We are looking for a crystal among 13 crystals that contain zinc with a density of 4.70 g/cm³, give or take 0.09 g/cm³. Each candidate is calculated in turn with optB86b-vdW in VASP.

Known mean atomic mass of the candidates:

| candidate | structure | mean atomic mass (u) |
|---|---|---|
| ZnAl | Cmmm | 46.2 |
| LiZn | Fd-3m | 36.2 |
| Zn2Ge3 | C2/m | 69.7 |
| LaZnSi | P6_3/mmc | 77.5 |
| ZnGeP2 | P-4m2 | 50.0 |
| ScZn2CuSe4 | I-42m | 69.4 |
| ZnSnN2 | P-6m2 | 53.0 |
| Ti4ZnSnN2 | P-6m2 | 50.4 |
| ZnCu | CsCl type | 64.5 |
| ZnPbSe2 | P3m1 | 107.6 |
| ZnAl7 | P4/mmm | 31.8 |
| Zn2AlAgSe4 | I-42m | 72.7 |
| Mg3ZnO4 | P4/mmm | 25.3 |

In earlier results for crystals that contain zinc, the crystals with a higher density were mostly the ones with a higher mean atomic mass, so we use the mean atomic mass to guide the search.

1. First up is LaZnSi, with a density of 5.80 g/cm³.
2. Too high, so the next candidate should have a lower mean atomic mass. We take ZnCu (64.5 u) and get 8.40 g/cm³.
3. The result for ZnCu moved away from the target, against the rule of thumb, so the mean atomic mass is not all that counts here. We carry on with the search. To bring the value down, we choose a crystal with a lower mean atomic mass, namely ZnAl7 (31.8 u). The result is 3.24 g/cm³.
4. A linear estimate from the last two results points to a mean atomic mass of roughly 41.1 u. The closest remaining candidate is LiZn, at 36.2 u, which gives 4.17 g/cm³.
5. Too low, so the next candidate should have a higher mean atomic mass. We take ZnAl (46.2 u) and get 4.69 g/cm³.

This crystal meets the target of 4.70 g/cm³ within the tolerance, and the search ends.